We want to find the strain along [010] under uniaxial stress at which the volume per atom of Cs2CdPbBr6 (Pmm2) reaches 36.79 Å³, within 0.02 Å³. To answer this, we run PET-OMAD-S calculations in UPET 0.3.1. We are restricted here to a fixed set of settings, namely -1.2, 0, +1.2 and +2.4 %.

A first run at 0 % gives a value of 36.84 Å³.

We know that stretching a crystal usually gives it more volume. With the current value too high, this points to -1.2 % as the next setting, and the run there gives 36.79 Å³. Since this falls within the tolerance, the search ends after two runs.